This search runs through 9 crystals that contain aluminium one at a time, calculating the effective electron mass with LDA in GPAW 26.7.0, until one gives 0.146 mₑ within 0.010 mₑ. Before these calculations, all structures had been relaxed with PBE.

Earlier calculations give the band gap of each candidate:

```
candidate    structure  band gap (eV)
Al2GaAs2P         P3m1           1.11
Al3SbAs2          P3m1           0.38
ScAlGa2O6           Cm           2.63
SrAl2SnO6        P-3m1           1.09
Li4AlGa3O8          C2           3.36
ScAlGaN3          P3m1           1.24
Al4Sb2AsP           P1           0.73
Al2Ga4As3P3         Cm           1.00
Al5GaAsP5         Pmm2           1.33
```

Among crystals that contain aluminium, a larger band gap has mostly gone with a larger effective electron mass in earlier results. The search uses this as a guide.

1. First, ScAlGa2O6 is calculated. Result: 0.334 mₑ.
2. Above target, so the next candidate is Al5GaAsP5, with a smaller band gap of 1.33 eV. It gives 0.318 mₑ.
3. This is too high, so the next candidate has a smaller band gap: Al3SbAs2, with 0.38 eV. It gives 0.081 mₑ.
4. By a linear estimate, the target corresponds to a band gap of about 0.64 eV. Among the remaining crystals, Al4Sb2AsP at 0.73 eV is closest. It gives 0.153 mₑ.

This matches 0.146 mₑ within the tolerance. The search ends here.